# Search among crystals of three elements for a set minimum direct gap

This memo tracks a search over 10 crystals of three elements. Target minimum direct gap: 2.445 eV, within 0.300 eV. Runs use DD-r2SCANH in VASP, one crystal at a time. All geometries come from a prior relaxation with r2SCAN+rVV10. Known mean atomic mass for all candidates:

```
candidate  structure  mean atomic mass (u)
Ge3Te2Se        P3m1                 92.01
HCCl2         P2_1/c                 20.98
SiHCl2        P2_1/c                 25.00
Pb3Te2Se       P-3m1                159.30
GePb5O8          P-1                 88.33
ZnSn3O4         Amm2                 60.69
MgSn3O4         Amm2                 55.55
PbHCl2        P2_1/c                 69.78
SnHCl2        P2_1/c                 47.65
ZnH6C2        P2_1/c                 10.61
```

For crystals of three elements, earlier results show a trend: those with a higher mean atomic mass mostly have a smaller minimum direct gap. The search uses this.

The first run is on HCCl2. It gives 8.840 eV. Above target. Next candidate: Ge3Te2Se, whose mean atomic mass is higher at 92.01 u. Result: 0.811 eV. The last two results, on a straight line, point to a mean atomic mass of about 77.55 u. PbHCl2 (69.78 u) is nearest and gives 2.607 eV. This is the crystal that was looked for. The search ends after three runs.